At what thickness of a film with (110) faces does the minimum direct gap of InAs (zinc blende) reach 0.565 eV within 0.050 eV? Runs with PBE+D4 in CP2K settle this. Before these calculations, the geometries were relaxed with PBE. Calculations are available only at 4.4, 6.5, 8.7 and 10.9 Å, so the answer must be chosen from these settings.

The search begins at 4.4 Å with a value of 1.591 eV.

The opening run, at the outermost setting, returned a value that is too high. The remaining candidates all lie on one side of it, so 8.7 Å follows, with a result of 0.809 eV.

The last step went the right way but not far enough, so the next run goes further, to 10.9 Å. It gives 0.592 eV.

This meets the target of 0.565 eV within the tolerance, and no further runs are needed.